We search for the biaxial strain in the (001) plane that brings the volume per atom of LaAu (Cmcm) to 26.508 Å³. The tolerance is 0.020 Å³. All runs use PBEsol in the unnamed code. We can run at -1, -0.5, 0, +0.5 and +1 %. No other settings are possible.

The first run, at −1 %, gives 26.400 Å³. So far the result is too low. Since stretching a crystal usually gives it more volume, the next run uses −0.5 %. The result is 26.507 Å³. This is close enough to the target of 26.508 Å³. The search is complete.